A search of crystals of space group R3m that contain sulfur for a given density of states near the Fermi level

Among 9 crystals of space group R3m that contain sulfur, one with a density of states near the Fermi level of 0.66 states/eV per atom, within 0.01 states/eV per atom, is sought. Calculations use LAK in VASP, one candidate per run. Geometries come from an earlier relaxation with PBE+D3(BJ). Known mean atomic mass for all candidates is listed below.

```
candidate,mean atomic mass (u)
TaReSe2S2,98.2
ReMoSe2S2,84.0
ReWS4,83.0
ReSeS,99.1
NbReSe2S2,83.5
ReWSe2S2,98.7
ReMoS4,68.4
NbMoS4,52.8
TaMoS4,67.5
```

In earlier results for crystals of space group R3m that contain sulfur, the mean atomic mass and the density of states near the Fermi level mostly rise together. A candidate with a higher mean atomic mass is therefore expected to have a higher density of states near the Fermi level.

Starting with NbReSe2S2, the calculated density of states near the Fermi level is 0.62 states/eV per atom. To raise the value, ReMoSe2S2 (mean atomic mass 84.0 u, so higher) is tried: 0.47 states/eV per atom. ReMoSe2S2 shifted the value the wrong way. Mean atomic mass does not account for everything here. To raise the value, ReSeS (mean atomic mass 99.1 u, so higher) is tried: 0.66 states/eV per atom. With this result inside the tolerance, this crystal is the answer. The search ends.